Among 16 crystals that contain lead, the search looks for one whose elastic constant C44 comes to 11 GPa, give or take 1 GPa, calculating candidates one by one with PET-OMAD-S in UPET.

Previous calculations supply the starting point here, namely the mean nearest-neighbour distance of each candidate:

\begin{tabular}{lr}
\hline
candidate & mean nearest-neighbour distance (Å) \\
\hline
CdPb2SeS2 (P-3m1) & 2.8593 \\
Pb4Te2SeS (P4/mmm) & 3.1249 \\
Nb2PbO6 (P-31m) & 2.0492 \\
Si2Ge4SnPb (P3m1) & 2.4833 \\
Li4AlAu2Pb (R3m) & 2.6627 \\
Si2Ge2PbC (P3m1) & 2.2740 \\
ZnPb2Te2S (P-3m1) & 2.8979 \\
CaPb2BiAs (P3m1) & 3.0565 \\
Cd5PbSe6 (P-3m1) & 2.8343 \\
SiGe2Pb (I-42d) & 2.4905 \\
Li2InPb (P4/mmm) & 2.9724 \\
Pb5SeS4 (I4/mmm) & 2.9442 \\
Ge2Pb (P-3m1) & 2.5386 \\
PbSb2O6 (P-31m) & 2.0727 \\
SiSn3Pb6 (R3m) & 2.8473 \\
Li2Pb5 (P4/mbm) & 3.1404 \\
\hline
\end{tabular}

In earlier calculations on crystals that contain lead, a larger mean nearest-neighbour distance has mostly been accompanied by a lower elastic constant C44, which gives the search a sensible direction.

For Li4AlAu2Pb, the first crystal tried, the result is 20 GPa. Being too high, the result points towards a larger mean nearest-neighbour distance, so Pb5SeS4 is tried next. Its mean nearest-neighbour distance is 2.9442 Å, and it yields 12 GPa. This result is close enough to the target of 11 GPa, which makes this crystal the one sought.